This search looked for the share of Si replaced by Ge that brought the density of Si2Sn (Cm) to 4.95 g/cm³, with a tolerance of 0.07 g/cm³, using PET-MAD-S 1.6 in UPET. The set of settings at which runs could be made was restricted to 0, 12.5, 62.5, 75 and 100 %.

The search began at 75 %, which gave 5.09 g/cm³.

Being too high, the first result alone did not indicate which way to move. A second run at 12.5 % gave 4.13 g/cm³.

Following a straight line through the last two points, the target was expected at about 66 %. The next run, at 62.5 %, gave 4.91 g/cm³.

This was within the tolerance of the target, and the search ended after three runs.